# Pressure needed for a chosen volume per atom in Al2NiCuRu2 (P4mm)

At which pressure does the volume per atom of Al2NiCuRu2 (P4mm) reach 12.49 Å³, within 0.05 Å³? We answer this with PET-OMAD-S calculations in UPET. We can only run the calculations at 0, 5, 10 and 20 GPa.

First run: 20 GPa, giving 11.45 Å³. The current value is too low, and pressure lowers the volume per atom. We therefore try 10 GPa and get 11.89 Å³. A straight line through the last two runs reaches the target near −3.6 GPa. The closest available setting is 0 GPa, which gives 12.46 Å³. That matches 12.49 Å³ within the tolerance, and the search is done.